### Target maximum zone-centre phonon frequency without LO shift: a search across crystals that contain palladium

This section describes how I searched 11 crystals that contain palladium for a maximum zone-centre phonon frequency without LO shift of 225 cm⁻¹ (within 7 cm⁻¹), computing the maximum zone-centre phonon frequency without LO shift for each candidate in turn with SevenNet-0 in SevenNet 0.13.0.

For reference, the candidates and their bulk modulus, known from earlier calculations, are:

\begin{tabular}{lr}
\hline
candidate & bulk modulus (GPa) \\
\hline
Ag2PdSn (Pm) & 77.92 \\
Zr3Ni2PdSi3 (P3m1) & 135.99 \\
TiPd3Si8 (Pm-3m) & 99.06 \\
InAuPdSn (P3m1) & 79.24 \\
Ni3PdSi8 (Cmmm) & 138.27 \\
FeCoNiPd (Pmmm) & 139.68 \\
Fe2CoPd (P-6m2) & 183.05 \\
Li4AuPd3Pb4 (C222) & 41.89 \\
SrCaPd8Sn4 (I422) & 106.59 \\
NiPd (Pmmn) & 188.32 \\
InPd (CsCl type) & 117.37 \\
\hline
\end{tabular}

I picked the next candidate using a trend seen in earlier results for crystals that contain palladium, where those with a higher bulk modulus mostly also have a higher maximum zone-centre phonon frequency without LO shift.

Starting with Li4AuPd3Pb4, I obtain 199 cm⁻¹. Because this is too low, I picked InAuPdSn next, with a higher bulk modulus (79.24 GPa). The calculation yields 148 cm⁻¹. The result for InAuPdSn moved away from the target, contrary to the rule of thumb, so the bulk modulus is clearly not the only factor. I continued the search from here. To raise the result, I turned to InPd, which has a higher bulk modulus of 117.37 GPa. Its result is 111 cm⁻¹. Contrary to expectation, InPd ends up further from the target, a reminder that the bulk modulus is not all that counts. I continued from this point. To raise the result, I turned to Fe2CoPd, which has a higher bulk modulus of 183.05 GPa. Its result is 260 cm⁻¹. Because this is too high, I picked FeCoNiPd next, with a lower bulk modulus (139.68 GPa). The calculation yields 224 cm⁻¹. With this result, the crystal meets the target value 225 cm⁻¹, and no further candidates were needed.